## Finding the biaxial strain in the (100) plane that gives HfO2 (P4_2/nmc) a chosen mean nearest-neighbour distance

PBEsol calculations in CP2K 2026.2 are used to find the biaxial strain in the (100) plane at which the mean nearest-neighbour distance of HfO2 (P4_2/nmc) equals 2.0432 Å to within 0.0006 Å. Runs are available at -2.4, -1.2, 0, +1.2 and +2.4 % and at no other settings.

Starting at 0 %, we get a result of 2.0454 Å. The result is too high, but a single run says nothing about which way to go. A second run at −2.4 % gives 2.0467 Å. The result went in the wrong direction, so we turn around to +2.4 %, which gives 2.0341 Å. Between 0 % and +2.4 % the result crosses the target, so the next run is at +1.2 %. It gives 2.0431 Å. That is within the tolerance, and the search stops here, after four runs in total. By interpolation, the setting for exactly 2.0432 Å lies at about +1.15 %.